The task: find among 14 crystals that contain cadmium one whose formation energy is -2.13 eV/atom, within 0.06 eV/atom. I worked through the candidates one at a time with PBE in the unnamed code. Here is the volume per atom of each candidate, as found in earlier calculations.

| candidate | structure | volume per atom (Å³) |
|---|---|---|
| ZnCdSn2O6 | R3 | 12.681 |
| CdFe3O4 | Fmmm | 12.471 |
| CdHgSn2PbS5 | I4mm | 24.140 |
| Cd5TeSe3S | Imm2 | 30.168 |
| Sc2CdPbO6 | P-6m2 | 14.078 |
| Be3CdO4 | I-42m | 8.953 |
| ZnCd7TeSe3S4 | Pm | 27.756 |
| Cd4Pb2TeS5 | P3m1 | 30.361 |
| SrCd2P2 | P-3m1 | 24.320 |
| MnCdSe2 | I4_1/amd | 21.732 |
| SrCd2As2 | P-3m1 | 26.432 |
| AlCd2O4 | spinel | 12.753 |
| ZnCd4HgSe5S | P1 | 28.134 |
| CdAg2GeSe4 | I-42m | 27.289 |

Earlier results offer a useful hint for crystals that contain cadmium. Those with a larger volume per atom mostly also have a higher formation energy, so I chose with that in mind.

I started with Cd4Pb2TeS5, which gives -0.50 eV/atom. The value is too high, so the next candidate has a smaller volume per atom: Be3CdO4, at 8.953 Å³, giving -2.09 eV/atom. With this, the search is over: this crystal is the one I was after.